The target is a density of 8.064 g/cm³ ± 0.020 g/cm³ for AlRu (CsCl type). The required biaxial strain in the (110) plane is found from r2SCAN runs in the unnamed code. The accessible settings are restricted to -1.6, -0.8, 0, +0.8 and +1.6 %.

We begin at +0.8 % and obtain 7.934 g/cm³.

Because stretching a crystal usually lowers its density, a value that is too low points to -0.8 %. It gives 8.101 g/cm³.

The target lies between the results at -0.8 % and +0.8 %, so 0 % is tried next. It gives 8.017 g/cm³.

No setting meets the target of 8.064 g/cm³. It lies between the results for the neighbours -0.8 % and 0 %, both outside tolerance. -0.8 % comes closest, at 8.101 g/cm³, and a straight line between the two gives about -0.45 %.